Among 12 crystals that contain hafnium, the one with an effective hole mass of 0.601 mₑ, within 0.070 mₑ, is sought. Candidates are calculated one after another with rev-vdW-DF2, using CP2K.

The table below lists the band gap of each candidate as obtained in earlier calculations.

| candidate | structure | band gap (eV) |
|---|---|---|
| ZrHfSe4 | P2/c | 0.3 |
| Hf3GeO8 | Cmmm | 2.4 |
| HfO2 | I4_1/amd | 4.4 |
| HfTiS4 | P3m1 | 0.4 |
| Hf4Se7S | P3m1 | 0.4 |
| ZrHf2S6 | P-3m1 | 0.8 |
| HfS2 | P4_2/nmc | 0.7 |
| Zr3Hf2Se3S7 | P3m1 | 0.4 |
| HfTiO4 | P-42_1m | 2.2 |
| HfSiC2 | P3m1 | 1.1 |
| HfGe5N8 | I-4 | 1.2 |
| Hf3SeS5 | P31m | 0.9 |

Previous results for crystals that contain hafnium show band gap and effective hole mass rising together in most cases, those with a larger band gap having a larger effective hole mass. This was used to direct the search.

The first candidate is Hf3GeO8, with a calculated effective hole mass of 1.910 mₑ. This result is too high, so a crystal with a smaller band gap is taken next: ZrHfSe4, with 0.3 eV. It gives 0.289 mₑ. A straight line through the last two results puts the target at a band gap of about 0.7 eV. Of the remaining candidates, HfS2 comes nearest, with 0.7 eV, and gives 0.389 mₑ. By a straight line through the last two points, the target corresponds to a band gap of about 1.5 eV. HfGe5N8, with 1.2 eV, is the closest of the remaining crystals and gives 1.066 mₑ. A linear estimate from the last two results places the target near a band gap of 0.9 eV. The closest remaining candidate is Hf3SeS5 (0.9 eV), which gives 0.604 mₑ. Its value lies within the tolerance, and it is thus the crystal sought.